Setting the mean nearest-neighbour distance of LiMg14BiO16 (P4/mmm) by adjusting the biaxial strain in the (001) plane

The task is to find the biaxial strain in the (001) plane at which LiMg14BiO16 (P4/mmm) has a mean nearest-neighbour distance of 2.058 Å, to within 0.003 Å. The mean nearest-neighbour distance is calculated with PET-OMat-S in UPET 0.3.1. Runs are possible at -2, -1, 0, +1 and +2 % and at no other setting.

We start at 0 %. The result is 2.074 Å.
It is known that stretching a crystal usually moves its atoms apart. Since the value so far is too high, this points the search toward −2 %, and that setting gives 2.042 Å.
From a straight line through the two latest points, the target should be near −1.0 %. At −1 %, the nearest possible setting, we get 2.058 Å.
This meets the target of 2.058 Å within the tolerance, and the search ends.